**Search for a target refractive index among crystals of three elements**

The aim is to find, among 11 crystals of three elements, one with a refractive index of 1.500 to within 0.030. Candidates are calculated one after another using PBEsol in VASP.

Each candidate's band gap, from earlier calculations, appears in the table below.

| candidate | structure | band gap (eV) |
|---|---|---|
| Na2SO4 | Cmcm | 5.07 |
| Mg2SnO4 | I-42d | 2.05 |
| CaMg3F8 | Pm-3m | 6.18 |
| Mg4CdS5 | I-4m2 | 2.60 |
| SiGe3C4 | P-43m | 1.65 |
| HfSnO4 | P-4m2 | 1.86 |
| KSbO3 | R-3 | 2.80 |
| K2AgBr3 | P-3m1 | 2.38 |
| MgTiO3 | R-3 | 3.59 |
| MgBe2N2 | P-3m1 | 4.01 |
| NaO3F | P2_13 | 2.69 |

For crystals of three elements, earlier results indicate that the refractive index is mostly lower where the band gap is larger. This trend guides the choice. The search starts with Mg2SnO4, whose refractive index is found to be 1.858. The value is above the target. Moving to a larger band gap, the search turns to MgTiO3 (3.59 eV), which gives 2.178. With MgTiO3, the value moves away from the target despite the rule of thumb, so the band gap cannot be all that counts. The search proceeds. Since the result exceeds the target, the next candidate is CaMg3F8, with a larger band gap of 6.18 eV. Its result is 1.482. This crystal is therefore the one sought, and the search ends.